Crystals of space group Pm-3m screened for a target density of states near the Fermi level

The task is to find a crystal among 10 crystals of space group Pm-3m whose density of states near the Fermi level is 0.49 states/eV per atom. A deviation of 0.01 states/eV per atom is allowed. We calculate one candidate after another with LDA in SIESTA 5.4.2.

We start from known values. The table shows the volume per atom of each candidate, taken from earlier calculations.

| candidate | volume per atom (Å³) |
|---|---|
| SrCd3O4 | 13.473 |
| Sc3AlC | 17.408 |
| HfTa3CN3 | 10.626 |
| Cd3HgO4 | 12.856 |
| Zn4Te3Se | 20.910 |
| Zr3HfCN3 | 11.761 |
| Se | 22.302 |
| YAg3B | 16.883 |
| CaCd3O4 | 12.675 |
| Si | 15.712 |

Earlier results for crystals of space group Pm-3m show a trend. Those with a larger volume per atom mostly have a higher density of states near the Fermi level. We use this to choose the next candidate.

First comes Zn4Te3Se. The calculated density of states near the Fermi level is 0.43 states/eV per atom. The result is below the target. The next candidate should have a larger volume per atom. We take Se, whose volume per atom is 22.302 Å³. It gives 0.49 states/eV per atom. The tolerance is met. We have found the crystal we were looking for.